Here we search for the strain along [110] under uniaxial stress that brings the minimum direct gap of GaAlN2 (P4/mmm) to 2.48 eV, to within 0.01 eV. Each trial is a calculation with revPBE+D3(BJ) in CP2K. Only -1.5, -0.75, 0, +0.75 and +1.5 % are available as settings for the runs, and any answer must be chosen from among them.

Our first calculation, at 0 %, yields 2.42 eV.
The value is below the target. Since one run does not show the direction, we try +1.5 % next and get 2.21 eV.
A straight line through the last two runs reaches the target at about -0.43 %. The nearest setting available is -0.75 %, and it gives 2.45 eV.
That step helped, though not enough. Going further, to -1.5 %, we get 2.48 eV.
That result is close enough to the target, 2.48 eV, and the search ends after four runs.